# Finding the biaxial strain in the (110) plane that gives ZnCdTe2 (P-4m2) a chosen maximum zone-centre phonon frequency without LO shift

For ZnCdTe2 (P-4m2), the question is at which biaxial strain in the (110) plane the maximum zone-centre phonon frequency without LO shift reaches 166.7 cm⁻¹, within 0.8 cm⁻¹. Calculations with PBEsol in VASP 6.6.1 answer it one run at a time. The calculations can only be carried out at a fixed set of settings, namely -2.4, -1.2, 0, +1.2 and +2.4 %.

We begin at -1.2 %, which gives 178.3 cm⁻¹. The value is above the target, but from one run we cannot yet tell which way the setting should change. A second run at 0 % gives 172.8 cm⁻¹. If the result changed in a straight line, the target would lie at about +1.3 %. The run at +1.2 %, the nearest available setting, gives 170.1 cm⁻¹. A straight line through the last two runs reaches the target at about +2.7 %. The nearest available setting is +2.4 %, which gives 167.1 cm⁻¹. The value now falls within the accepted range around the target, so the search is complete after four runs.